The aim is to find which of 12 crystals of two elements has a maximum zone-centre phonon frequency without LO shift of 268 cm⁻¹, within 20 cm⁻¹. The maximum zone-centre phonon frequency without LO shift is calculated with r2SCAN+D4 in the unnamed code, one candidate at a time.

The table below gives the known mean atomic mass of every candidate.

```json
[
  {"candidate": "CdF2", "structure": "fluorite", "mean atomic mass (u)": 50},
  {"candidate": "Ga2Te5", "structure": "I4/m", "mean atomic mass (u)": 111},
  {"candidate": "MgSe", "structure": "zinc blende", "mean atomic mass (u)": 52},
  {"candidate": "In2Te5", "structure": "I4/m", "mean atomic mass (u)": 124},
  {"candidate": "GaP", "structure": "R-3m", "mean atomic mass (u)": 50},
  {"candidate": "SiS2", "structure": "C222_1", "mean atomic mass (u)": 31},
  {"candidate": "Sb2O3", "structure": "P-3m1", "mean atomic mass (u)": 58},
  {"candidate": "SiO2", "structure": "C222_1", "mean atomic mass (u)": 20},
  {"candidate": "GaN", "structure": "wurtzite", "mean atomic mass (u)": 42},
  {"candidate": "GaS", "structure": "P6_3/mmc", "mean atomic mass (u)": 51},
  {"candidate": "AlN", "structure": "wurtzite", "mean atomic mass (u)": 20},
  {"candidate": "CaF2", "structure": "fluorite", "mean atomic mass (u)": 26}
]
```

The search is guided by a trend seen in earlier results for crystals of two elements, where a higher mean atomic mass mostly comes with a lower maximum zone-centre phonon frequency without LO shift.

1. We begin with GaN, for which the calculation gives 706 cm⁻¹.
2. The value is above the target. The next candidate therefore has a higher mean atomic mass: Ga2Te5, at 111 u, gives 236 cm⁻¹.
3. The result lies below the target, so the next choice is MgSe, with a lower mean atomic mass of 52 u. This gives 277 cm⁻¹.

The result falls within the tolerance, so this crystal is the one sought, found after three runs.